Screening crystals that contain silver for a target band gap

To find a crystal among 9 crystals that contain silver with a band gap of 3.3 eV, within 0.1 eV, the candidates were calculated one by one with DD-r2SCANH, using the unnamed plane-wave code. Relaxation of the crystal structures had been carried out beforehand with HSE06.

Each candidate's mean atomic mass was available in advance and is shown in the table below.

| candidate | mean atomic mass (u) |
|---|---|
| InAgGeSe4 (I-4) | 87.3 |
| AgGaS2 (P3m1) | 60.4 |
| AlAgS2 (P3m1) | 49.7 |
| LiAgB2Se4 (I-4) | 56.5 |
| LiAgB2S4 (I-4) | 33.1 |
| LiAgB2O4 (I-4) | 25.1 |
| Al2GaAg3S6 (P31m) | 53.3 |
| AgGaS2 (I-42d) | 60.4 |
| LiAgB2Te4 (I-4) | 80.9 |

Among crystals that contain silver, earlier results had shown that a higher mean atomic mass was mostly accompanied by a smaller band gap. I used this to choose the next candidate.

The search began with AgGaS2 (P3m1), which gave 1.9 eV.

Since the result was too low, the next candidate was chosen with a lower mean atomic mass. This was LiAgB2S4 (33.1 u), which gave 3.4 eV.

This crystal therefore matched the target of 3.3 eV, and the search was complete after two runs.